For AlGa4P5 (Imm2), the share of P replaced by N is to be found at which the lattice parameter b comes to 18.815 Å ± 0.200 Å. Each setting is calculated with PBE in VASP. Within this protocol, a run can be made at each of 0, 20, 60, 80 and 100 %, and at no setting outside this list.

Starting at 100 %, the result is 15.983 Å. At the outer end of the range, the first run fell short of the target. This leaves one direction open, and the protocol continues with 60 %. The value obtained there is 17.313 Å. A straight line through the last two runs reaches the target at about 15 %. The nearest available setting is 20 %, which gives 18.909 Å. That is within the tolerance, and no further run is needed.